Calculations with PBE, run in VASP 6.6.1, are used here to find which of 10 nitrogen-doped crystals has a substitution energy of 1.61 eV, within a tolerance of 0.20 eV, testing one candidate at a time.

The table below gives the change in volume per atom for each candidate, taken from earlier calculations.

```
candidate,crystal structure,defect,change in volume (%)
Cu2O,Pn-3m,"N-doped, cell of 24 atoms",-0.6
SiC4,R3m,"N-doped, cell of 40 atoms",-0.8
MgC2,I4/mmm,"N-doped, cell of 24 atoms",-2.6
TaC,rock salt,"N-doped, cell of 32 atoms",-0.1
SrNb2PbO6,P4/mmm,"N-doped, cell of 30 atoms",0.0
Al2CuAgO4,P-6m2,"N-doped, cell of 32 atoms",0.4
TiSi4C5,R3m,"N-doped, cell of 40 atoms",-0.3
TaNbO5,P2/m,"N-doped, cell of 28 atoms",0.6
SiGe3O8,Cmmm,"N-doped, cell of 24 atoms",0.9
LiNbMnO4,P4_322,"N-doped, cell of 28 atoms",-1.0
```

Previous results for nitrogen-doped crystals point to a pattern. Those with a larger change in volume per atom tend to have a higher substitution energy, and this pattern steers the search.

For N-doped TaNbO5, tried first, the substitution energy is 4.63 eV. The last result lies above the target, which calls for a smaller change in volume per atom. The candidate N-doped LiNbMnO4, at -1.0 %, yields 3.54 eV. This is too high, so the next candidate should have a smaller change in volume per atom: N-doped MgC2, with -2.6 %. It gives -0.94 eV. After three runs, the search comes up empty. The results point to a change in volume per atom somewhere between -2.6 % and -1.0 % for the wanted crystal, but no remaining candidate has one there. The nearest was N-doped LiNbMnO4, at 3.54 eV.